## Finding the pressure at which Al2GaInSb4 (Pmm2) reaches a target lattice parameter c

The task is to find the pressure at which Al2GaInSb4 (Pmm2) has a lattice parameter c of 6.1712 Å, to within 0.0070 Å. Calculations with PBEsol, performed in VASP 6.6.1, provide the answer. Each run must use one of the following settings: 0, 1, 2, 3 and 4 GPa.

We begin at 0 GPa and obtain 6.2164 Å.

It is known that pressure usually shortens the lattice parameters. With the present value too high, the search therefore continues with 1 GPa, and the result is 6.1760 Å.

This meets the target: at 1 GPa, the value is 6.1760 Å.